HfN (rock salt): density against share of Hf replaced by Zr

At what share of Hf replaced by Zr does the density of HfN (rock salt) equal 8.6 g/cm³ to within 0.3 g/cm³? This is determined by SevenNet-0 calculations in SevenNet. Runs can be performed at 0, 25, 50, 75 and 100 %, and at no other setting.

Starting at 100 %, the result is 7.1 g/cm³. An extreme setting was used first and gave a value below the target. The search is thus confined to the settings on the opposite side, of which 75 % is taken next. It yields 8.7 g/cm³. With this result the target of 8.6 g/cm³ is reached within the tolerance, and the search stops. By interpolation, the setting for exactly 8.6 g/cm³ is about 76.6 %.